This search aims to find the biaxial strain in the (001) plane at which HfN (rock salt) attains a mean nearest-neighbour distance of 2.25 Å, to within 0.01 Å, using revPBE calculations in the unnamed plane-wave code. Runs were possible at -2.4, -1.6, -0.8 and 0 % and at no other settings, which limits the question to these points.

The search opens with a run at -2.4 %, which gives 2.23 Å. The value so far was too low. Because stretching a crystal usually moves its atoms apart, the next run used -0.8 %, which gave 2.27 Å. Following a linear estimate of about -1.60 % from the last two runs, we take the closest available setting, -1.6 %, which gives 2.25 Å. This meets the target of 2.25 Å within the tolerance, and the search stops.